## A search of crystals of four elements for a target effective electron mass

Here we search 11 crystals of four elements for one with an effective electron mass of 0.16 mₑ, accepting a deviation of 0.02 mₑ. The calculations, made one candidate at a time, use PBEsol in Quantum ESPRESSO. For each candidate, the band gap is known from earlier calculations and is shown below.

```
candidate    structure  band gap (eV)
Sc3AlIn2N6        C2/m            1.1
Na2Mg2CS          P4mm            0.7
Na2SnPbI6       P4/mmm            0.5
Sc3Al2GaN6        Amm2            1.5
AlInSbP             Cm            0.5
BaSrI2F2        P2_1/m            4.0
ScAl2Ga3N6       P-4m2            2.4
LiAlSn2O6           R3            2.5
YAlIn2N4          Cmmm            0.5
LiInCd2Se4       I-42m            1.1
Mg3Zn2CdTe6         Cm            1.3
```

Among crystals of four elements, a larger band gap has mostly gone together with a larger effective electron mass in earlier results. This helps us decide which candidate to try next. We begin with Na2SnPbI6. Its effective electron mass comes out as 0.10 mₑ. This is too low, so we next choose a crystal with a larger band gap: Na2Mg2CS, whose band gap is 0.7 eV. It gives 0.17 mₑ. Its value matches the target of 0.16 mₑ within the tolerance, so this crystal is the one we sought.